Calculations with MACE-MPA-0 in MACE are used to search 10 crystals that contain calcium for one with a maximum zone-centre phonon frequency without LO shift of 386.99 cm⁻¹, within 20.00 cm⁻¹. Only one candidate is calculated at a time. Earlier calculations give the bulk modulus of the candidates, which is tabulated below.

| candidate | structure | bulk modulus (GPa) |
|---|---|---|
| CaHfAl2O6 | P4/mmm | 190.01 |
| BaCaNb2O6 | P4mm | 146.86 |
| Ca2AlSbO6 | Fm-3m | 161.83 |
| Ca3Cu8 | Im-3m | 61.75 |
| CaLa2TiO6 | P2_1/c | 138.97 |
| CaTiSeO2 | P4/mmm | 100.64 |
| Ca2AlAuO4 | P4/mmm | 116.34 |
| Ca8Bi3PO2 | Amm2 | 44.58 |
| BaCaGe2O6 | P4/mmm | 158.77 |
| SrCaTa2O6 | P4/mmm | 188.10 |

The selection is guided by earlier results for crystals that contain calcium, in which a higher bulk modulus mostly accompanies a higher maximum zone-centre phonon frequency without LO shift.

The first candidate is BaCaNb2O6, and its maximum zone-centre phonon frequency without LO shift is found to be 580.80 cm⁻¹.

A value above the target calls for a crystal with a lower bulk modulus. The choice falls on CaTiSeO2 (100.64 GPa), which yields 386.74 cm⁻¹.

The search is concluded here, as this crystal gives the required value.